**The mean nearest-neighbour distance of Mg2SeS (Pmmn) and the thickness of a film with (010) faces needed to hit the target**

The question was what thickness of a film with (010) faces brings the mean nearest-neighbour distance of Mg2SeS (Pmmn) to 2.6158 Å, give or take 0.0020 Å. I searched for the answer with SevenNet-0 in SevenNet. Any run I do has to be at one of 5.3, 10.6, 16 and 21.3 Å, as no other settings are possible.

I began with 5.3 Å, which gave 2.5946 Å. The value from my first run was too low, and that run had used the last setting available in that direction. That left one side only, so I tried 10.6 Å and got 2.6149 Å. Close enough to the target, so I stopped here.